This section searches 9 crystals of space group Immm for a mean nearest-neighbour distance of 2.01 Å within 0.02 Å, calculating one candidate after another with MS-PBEl in VASP. The mean atomic mass of each candidate, known beforehand, is given in the table.

| candidate | mean atomic mass (u) |
|---|---|
| Ge3SnO8 | 38.7 |
| Hf2AlSi2 | 88.0 |
| Zr2AlSi2 | 53.1 |
| Nb2CoSi2 | 60.2 |
| Sc2TaNbO8 | 41.0 |
| Hf3SnO8 | 65.2 |
| Nb2PtSi2 | 87.4 |
| Nb2NiSi2 | 60.1 |
| Nb2CuSi2 | 61.1 |

Among crystals of space group Immm, a higher mean atomic mass has in earlier results mostly gone with a larger mean nearest-neighbour distance. The choice of candidates follows this rule. Starting with Hf2AlSi2, the calculated mean nearest-neighbour distance is 2.56 Å. Since the value lies above the target, Zr2AlSi2 is chosen for its lower mean atomic mass of 53.1 u. It yields 2.58 Å. Deviation: the result for Zr2AlSi2 lies further from the target, although its mean atomic mass suggested otherwise. The mean atomic mass is not decisive by itself. The search is continued. Since the value lies above the target, Ge3SnO8 is chosen for its lower mean atomic mass of 38.7 u. It yields 1.91 Å. A straight line through the last two results puts the target at a mean atomic mass of about 40.8 u. Of the crystals left, Sc2TaNbO8 comes nearest, with 41.0 u, and gives 2.00 Å. With this result the crystal matches the target of 2.01 Å within the tolerance, and the search stops.